Which of 11 crystals of 5 elements has a shear modulus of 18.40 GPa, within 3.00 GPa? Candidates are calculated one after another with SevenNet-l3i5 in SevenNet. Each candidate's formation energy, taken from earlier calculations, is shown in the following table.

```
candidate	structure	formation energy (eV/atom)
BaTiSnPbO6	Ama2	-2.22
BaSrTiNbO6	F-43m	-2.94
AlGaIn4As4P2	P1	-0.32
Cd4Si3GeAs4P4	P1	-0.16
ZnCu2GeTeSe3	P1	-0.32
Mg2Zn2Cd2S5O	Cm	-1.03
BaSrHfTiO6	Pmmm	-3.23
BaSrHfTiO6	P4_2/mmc	-3.23
AlGaIn3P3N2	Cm	-0.21
Ba2Ti4SnPbO12	Amm2	-2.71
Ca2Hf4ZnSnO12	Immm	-2.96
```

Among crystals of 5 elements, a higher formation energy has mostly gone with a lower shear modulus in earlier results, and the search uses this to choose.

A first calculation, for BaTiSnPbO6, yields 31.28 GPa.

Too high a value calls for a higher formation energy. The candidate Mg2Zn2Cd2S5O, with -1.03 eV/atom, is calculated next and gives 20.15 GPa.

This is the crystal the search was looking for, found after two runs.